We want the biaxial strain in the (001) plane that brings the maximum atomic spin moment of FeNiRu2 (C2/m) to 2.156 μB, give or take 0.010 μB. Calculations with PBEsol, run in GPAW 26.7.0, are used to find it. Worth bearing in mind that runs are limited to -2.4, -1.2, 0, +1.2 and +2.4 %.

Starting at 0 %, the result is 2.003 μB. As the value is too low and a single run gives no direction, the next run is at +1.2 %. It comes out at 2.080 μB. A straight line through the last two runs reaches the target at about +2.4 %. The nearest setting available is +2.4 %, which gives 2.161 μB. This meets the target of 2.156 μB to within the tolerance, and the search ends.